One at a time, 10 crystals that contain palladium are calculated with PBEsol in VASP 6.6.1 until one reaches a product of resistivity and mean free path of 9.2 ×10⁻¹⁶ Ω m², within 0.2 ×10⁻¹⁶ Ω m². The table lists the volume per atom for each candidate, taken from earlier calculations.

```
candidate    structure  volume per atom (Å³)
PdPt2           I4/mmm                 14.82
Au3Pd       Cu3Au type                 16.34
Cu2AuPdSn2        I4mm                 16.99
Cu4PdSn          F-43m                 13.47
Co4Pd           I4/mmm                 11.30
Cu2PdSn          P-6m2                 16.44
CoNiPd2           P2/m                 12.73
LaPd              Cmcm                 24.53
InNi3PdBi         P3m1                 14.77
NiPd              R-3m                 12.71
```

The choice draws on earlier results for crystals that contain palladium: there, a larger volume per atom usually comes with a larger product of resistivity and mean free path. Candidate one is InNi3PdBi, at 10.4 ×10⁻¹⁶ Ω m². Above the target. Next is Cu4PdSn, whose volume per atom is smaller at 13.47 Å³, giving 9.1 ×10⁻¹⁶ Ω m². This crystal fits the target, and no further candidates are needed.